The question here is which of 15 crystals that contain magnesium has a band gap of 2.5 eV, within 0.2 eV. We calculate the band gap one candidate at a time with HSE06 in VASP. We took the structures as relaxed with PBEsol and did not relax them again.

To guide the choice we have the mean atomic mass for all candidates, as listed here.

```
candidate           mean atomic mass (u)
Mg2CdC3N6 (C2/m)                      23
KMgP (P4/nmm)                         31
MgAg2GeS4 (Ama2)                      55
MgHgAsBr (R3m)                        95
MgTa2O6 (C2/m)                        54
MgCdSnO3 (P3m1)                       51
MgHfTiPbO6 (F-43m)                    55
MgZnTeSe (R3m)                        74
MgPdTe4 (P2_1/c)                     107
MgCdTeS (R3m)                         74
Mg3ZnF8 (Cmmm)                        24
MgMnTe2 (P-4m2)                       84
Mg4SiGe (R-3m)                        33
MgHgO2 (P-4m2)                        64
MgAg2GeTe4 (I-4)                     103
```

Earlier results give a useful rule for crystals that contain magnesium: where the mean atomic mass is higher, the band gap is mostly smaller. We let this guide the choice. Our first choice is MgPdTe4, and we get 0.0 eV. This is below the target. The next crystal is MgZnTeSe, whose mean atomic mass of 74 u is lower. It gives 1.5 eV. The linear estimate from the last two results is a mean atomic mass of about 52 u. We take MgCdSnO3 (51 u), the closest one left, and get 0.9 eV. MgCdSnO3 doesn't follow the rule of thumb, since its result lies further from the target. So there is more to it than the mean atomic mass. As the result falls short of the target, KMgP, with a lower mean atomic mass of 31 u, is calculated next and gives 2.6 eV. This is the crystal we were looking for, so the search ends here.